This search seeks the pressure at which the volume per atom of GaIn2Sb2As (P3m1) equals 31.48 Å³ within 0.20 Å³, computed with PBE in VASP. The accessible settings are restricted to 0, 1.5, 3, 4.5 and 6 GPa.

We begin at 0 GPa and obtain 32.07 Å³.
The current value is too high, and pressure lowers the volume per atom. The search therefore moves to 1.5 GPa, with 31.04 Å³.
The neighbouring settings 0 GPa and 1.5 GPa bracket the target of 31.48 Å³, but neither result is within tolerance. The closest is 1.5 GPa, with 31.04 Å³. Linear interpolation between the two reaches the target at about 0.9 GPa.